At which pressure does Ca3TiAs2C (P-6m2) reach a lattice parameter a of 3.7075 Å, within 0.0050 Å? This is determined by calculations with PBE in the unnamed plane-wave code. The data set contains runs at 0, 1, 2 and 4 GPa and at no other settings.

Run 1: 0 GPa, result 3.8098 Å. Value so far: too high. Physically, pressure usually shortens the lattice parameters. The search therefore moves to 2 GPa, with the result 3.7559 Å. From the last two points, a straight line predicts the target at about 3.8 GPa. Running at 4 GPa, the nearest available value, gives 3.7091 Å. This is within the tolerance, and the search ends.